RbYS2 (R-3m): reaching a target lattice parameter c by varying the pressure

The aim is a lattice parameter c of 22.561 Å for RbYS2 (R-3m), within 0.020 Å, by changing the pressure. Each setting was calculated with PBEsol, using VASP. One thing to be aware of is that the setting cannot be varied freely. Runs are possible at 0, 0.5, 1 and 2 GPa and at no other values.

The first run, at 0 GPa, gives 22.678 Å. The current result is too high, and pressure usually shortens the lattice parameters. Putting those two together, the next setting to try was 1 GPa. It gave 22.517 Å. If the value changed linearly, the target would be reached near 0.73 GPa. So the next run is at 0.5 GPa, the nearest setting available, giving 22.595 Å. Neither 0.5 GPa nor 1 GPa gives a value within the tolerance, although the target of 22.561 Å lies between their results and they are adjacent settings. The closest is 0.5 GPa, with 22.595 Å. A linear estimate places the target at about 0.72 GPa.